To find the strain along [100] under uniaxial stress at which AlB3N4 (Pm) has a band gap of 2.642 eV within 0.009 eV, runs at several settings are calculated with LDA in GPAW 26.7.0. The geometries come from an earlier relaxation with rev-vdW-DF2. Calculations are available only at -2, -1, 0, +1 and +2 %.

A first run at −2 % yields 2.530 eV. At the first setting, which lies at the edge of the range, the value was too low. The search continues on the only side left, with −1 %, and the result is 2.539 eV.

The direction was right, but the step was too short. A run at 0 %, further along, gives 2.584 eV. The last two runs, joined by a straight line, point to about +1.3 %. The nearest setting on offer is +1 %. It gives 2.647 eV. This meets the target of 2.642 eV within the tolerance, which ends the search.